We look for a crystal among 16 crystals that contain nitrogen with a minimum direct gap of 0.8 eV, to within 0.1 eV. Each run covers one candidate, with LDA in GPAW. Structures come from an earlier relaxation with PBEsol. Known mean atomic masses of the candidates:

```
candidate  structure  mean atomic mass (u)
Al2BAsN4          Cm                  24.5
B2PN             R3m                  16.7
Si2PbN4           Pm                  45.6
Ga4InN5          I-4                  46.4
Al2GaInN4         Cm                  36.8
ScInN2          P3m1                  46.9
YScInN3         I4mm                  48.5
Al4GaInN6         Cm                  31.4
Si3Sn3N8         P-6                  39.5
Y3Al2InN6       P31m                  43.3
Ge3N4           P31c                  39.1
AlIn3N4         P3m1                  53.4
SrHfC3N6          R3                  35.1
Sc3AlN4        P-6m2                  27.2
Ga3AlN4        P-43m                  36.5
AlGa4InN6         Cm                  42.1
```

Among crystals that contain nitrogen, a higher mean atomic mass has mostly gone with a smaller minimum direct gap in earlier results, and the choice follows this. The first calculation, for Ge3N4, gives 2.3 eV. Above target. The next candidate, AlIn3N4, has a higher mean atomic mass of 53.4 u and gives 0.3 eV. A straight line through the last two results meets the target at a mean atomic mass of about 49.8 u, so we calculate YScInN3, the nearest remaining at 48.5 u, and get 0.6 eV. A linear estimate from the last two results places the target near a mean atomic mass of 45.2 u. The closest remaining candidate is Si2PbN4, at 45.6 u, which gives 0.8 eV. The target of 0.8 eV is met, and the search ends with this crystal.